The aim here is to find the thickness of a film with (11-20) faces at which GaAlAs2 (R3m) has an ionisation energy of 5.164 eV, give or take 0.008 eV, using calculations with PBE+D3(BJ) in VASP. Each structure had first been relaxed with PBE, a separate method from that used for the calculations themselves. Any answer has to come from a short list, since runs are available at 4.1, 6.1, 8.1 and 10.2 Å and nowhere in between.

We begin at 6.1 Å, which yields 5.188 eV.
This is above the target, but one run alone cannot say in which direction to move. A second run at 4.1 Å gives 5.423 eV.
That was the wrong direction, so the next run is on the other side, at 10.2 Å, and gives 5.128 eV.
The runs at 6.1 Å and 10.2 Å fall either side of the target, so 8.1 Å, lying between them, comes next. The result is 5.169 eV.
Close enough to the target of 5.164 eV, that result ends the search.

The table that follows brings together every run mentioned so far, in the order in which it was made.

```
thickness (Å)  ionisation energy (eV)
6.1                             5.188
4.1                             5.423
10.2                            5.128
8.1                             5.169
```